**Finding the thickness of a film with (001) faces that gives CaTe (rock salt) a target minimum direct gap**

The goal is a minimum direct gap of 1.45 eV, within 0.01 eV, for CaTe (rock salt), and the setting we vary is the thickness of a film with (001) faces. All runs use PBEsol in Quantum ESPRESSO. The settings open to us are 9.4, 12.6, 15.7 and 18.9 Å, and no runs are possible in between.

The search begins at 12.6 Å, where the value is 1.55 eV. Because the result is too high and the trend is not yet known, a second calculation follows at 9.4 Å, with 1.62 eV. The last step went the wrong way, so the next run is on the other side, at 18.9 Å. It gives 1.45 eV. With that, the result sits within the tolerance of the target, and the search closes after three runs.